**Search for a given effective electron mass among crystals of space group C2**

The aim is to identify, among 9 crystals of space group C2, a crystal whose effective electron mass is 0.775 mₑ within 0.020 mₑ. Calculations with GLLB-SC in GPAW are performed on one candidate at a time. The atomic positions and cell shapes were taken from earlier relaxations carried out with r2SCAN.

Earlier calculations provide the band gap of each candidate, as listed in the following table.

```json
[
  {"candidate": "Sn4TeSeS6", "band gap (eV)": 2.9},
  {"candidate": "Si8GeSn3", "band gap (eV)": 0.6},
  {"candidate": "Sn2TeS3", "band gap (eV)": 2.8},
  {"candidate": "Si5SnC6", "band gap (eV)": 2.6},
  {"candidate": "Si8Ge3Sn", "band gap (eV)": 0.8},
  {"candidate": "Si2GeO6", "band gap (eV)": 8.2},
  {"candidate": "K2Hg3Ge2S8", "band gap (eV)": 2.7},
  {"candidate": "Sn2SeS3", "band gap (eV)": 3.2},
  {"candidate": "GeC3O8", "band gap (eV)": 7.1}
]
```

Among crystals of space group C2, previous calculations indicate that a larger band gap generally accompanies a larger effective electron mass. The search is directed accordingly. The initial candidate, Sn2TeS3, gives a value of 0.385 mₑ. As the result is too low, GeC3O8 is chosen next, its band gap of 7.1 eV being larger. It produces 0.989 mₑ. This result is too high, so a crystal with a smaller band gap is taken next: Sn2SeS3, whose band gap is 3.2 eV. It gives 0.386 mₑ. Taken together with the guiding rule, the results place the band gap of the desired crystal between 3.2 eV and 7.1 eV, in keeping with the target of 0.775 mₑ. No candidate yet to be examined has a band gap in this range, and the search therefore concluded without a result. Of the crystals computed, GeC3O8 came closest, with 0.989 mₑ.